Screening crystals of the Cu3Au type that contain silver for a specified elastic constant C11

To find a crystal with an elastic constant C11 of 98 GPa, within 3 GPa, among 14 crystals of the Cu3Au type that contain silver, the candidates are calculated successively with EAM in LAMMPS. The mean nearest-neighbour distance of each candidate is known from earlier calculations and is listed below.

<table>
<tr><th>candidate</th><th>mean nearest-neighbour distance (Å)</th></tr>
<tr><td>Al3Ag</td><td>2.869</td></tr>
<tr><td>AgPt3</td><td>2.772</td></tr>
<tr><td>Ti3Ag</td><td>2.941</td></tr>
<tr><td>Cu3Ag</td><td>2.657</td></tr>
<tr><td>TiAg3</td><td>2.903</td></tr>
<tr><td>Ag3Pt</td><td>2.824</td></tr>
<tr><td>AgAu3</td><td>2.875</td></tr>
<tr><td>TaAg3</td><td>2.892</td></tr>
<tr><td>MgAg3</td><td>2.951</td></tr>
<tr><td>CuAg3</td><td>2.817</td></tr>
<tr><td>CoAg3</td><td>2.806</td></tr>
<tr><td>FeAg3</td><td>2.828</td></tr>
<tr><td>NiAg3</td><td>2.820</td></tr>
<tr><td>Ag3Au</td><td>2.876</td></tr>
</table>

Among crystals of the Cu3Au type that contain silver, a larger mean nearest-neighbour distance has in earlier results mostly gone together with a lower elastic constant C11. The search draws on this tendency. TiAg3 is calculated first and gives 129 GPa. This result is too high, so a crystal with a larger mean nearest-neighbour distance is taken next: Ti3Ag, with a mean nearest-neighbour distance of 2.941 Å. It gives 120 GPa. To lower the result, the search moves to a larger mean nearest-neighbour distance, selecting MgAg3 (2.951 Å). The value obtained is 97 GPa. This crystal is therefore the one sought, and the search ends.